Searching among crystals with the cubic Laves structure for a given maximum zone-centre phonon frequency without LO shift

Task: among 12 crystals with the cubic Laves structure, find one with a maximum zone-centre phonon frequency without LO shift of 360 cm⁻¹ ± 4 cm⁻¹. Each candidate is calculated separately with PBEsol in the unnamed plane-wave code.

The candidates and their bulk moduli, as obtained in earlier calculations:

| candidate | bulk modulus (GPa) |
|---|---|
| BaAl2 | 47 |
| MgRu2 | 180 |
| ThNi2 | 149 |
| NbZn2 | 160 |
| TaNb2 | 194 |
| ScFe2 | 156 |
| ScNi2 | 159 |
| NaNi2 | 99 |
| ThCo2 | 164 |
| HfNi2 | 197 |
| ScCo2 | 93 |
| HfZn2 | 125 |

Among crystals with the cubic Laves structure, a higher bulk modulus has mostly gone with a higher maximum zone-centre phonon frequency without LO shift in earlier results, and the search uses this.

Starting with HfZn2, the maximum zone-centre phonon frequency without LO shift comes out at 287 cm⁻¹. Since that is too low, HfNi2, with a higher bulk modulus of 197 GPa, is next. Result: 360 cm⁻¹. Done: HfNi2, with 360 cm⁻¹.